Matching a chosen elastic constant C12 within crystals of space group P-6m2 that contain iridium

This search goes through 9 crystals of space group P-6m2 that contain iridium one at a time, calculating the elastic constant C12 with PET-OMAD-S in UPET, until one reaches 223.1 GPa within 4.0 GPa.

Values of formation energy already calculated for the candidates:

| candidate | formation energy (eV/atom) |
|---|---|
| Ag6RhIr | 0.34 |
| GaIr2Pb | 0.13 |
| TaNbIr6 | -0.66 |
| Al6RhIr | -0.50 |
| GaIr2As | -0.17 |
| Al3Cu3Ir2 | -0.31 |
| GaIr2Bi | 0.04 |
| NbIr6Mo | -0.49 |
| CuIr3 | 0.08 |

Earlier results for crystals of space group P-6m2 that contain iridium show that those with a higher formation energy mostly have a lower elastic constant C12, which guides the choice here. First up is Al6RhIr, which gives 151.6 GPa. Since that is too low, TaNbIr6 is run next for its lower formation energy (-0.66 eV/atom). It gives 222.2 GPa. TaNbIr6 gives 222.2 GPa, close enough to 223.1 GPa. Search closed after two runs.